For ZnTe (zinc blende), we want the share of Zn replaced by Cd at which its volume per atom equals 27.82 Å³ within 0.30 Å³. Runs with PBEsol in VASP settle this. Only the settings 0, 25, 50, 75 and 100 % were available for the calculations.

Starting with 25 %, we get 29.43 Å³.

The value is above the target. With only one run we cannot tell which direction helps, so we try 50 % as well, which gives 30.97 Å³.

Since the result moved away from the target, we try the other side at 0 %. The result is 27.93 Å³.

With this result inside the tolerance, we can stop the search.